**Target minimum direct gap of AlGa2In3N6 (P3m1) and the corresponding shear strain between [11-20] and [1-100]**

The question is at which shear strain between [11-20] and [1-100] the minimum direct gap of AlGa2In3N6 (P3m1) comes to 2.06 eV, within 0.01 eV. It was answered by calculations with PBE0@PBE using GPAW. The geometries were taken from an earlier relaxation with PBEsol. Only the values 0, +1.5, +3 and +4.5 % can be sampled in the calculations.

The search was begun at 0 %, where 2.13 eV was obtained. With the first run placed at the end of the range and its value found to be too high, the settings on one side were excluded. The calculation at +1.5 % followed and gave 2.09 eV. A straight line through the last two runs reaches the target at about +2.6 %. The nearest available setting, +3 %, gave 2.06 eV. The value agrees with the target of 2.06 eV within the tolerance, and the search was therefore stopped after three runs.